The task is to find, among 11 crystals of four elements, one with an effective electron mass of 1.009 mₑ, within 0.030 mₑ. Candidates are calculated one after another with PBEsol in VASP 6.6.1.

The table below gives the band gap for each candidate, taken from earlier calculations.

```
candidate,band gap (eV)
MgCdHF3 (Cmcm),4.1
Mg3Zn2Se2S3 (Cm),2.2
Sr2GaSbO6 (P4/mbm),0.8
LiSn2BiO6 (R3),2.0
KScSn2O6 (P4/mmm),1.5
Li4YSbO6 (C2),3.6
HfAl2PbO6 (R32),2.3
MnCdAu2Cl6 (R3),1.2
RbScH8N4 (P4/n),3.1
Cs2Pb2I3Cl3 (Pmmm),1.3
ZrSi2SnO8 (Immm),2.4
```

We can use a trend from earlier results for crystals of four elements: those with a larger band gap mostly show a larger effective electron mass.

1. KScSn2O6 is the first candidate. Its result is 0.232 mₑ.
2. Because the last result is too low, the next choice is MgCdHF3, a crystal with a larger band gap (4.1 eV). It gives 1.019 mₑ.

This matches the target of 1.009 mₑ within the tolerance, so this crystal is the one we were looking for, found after two runs.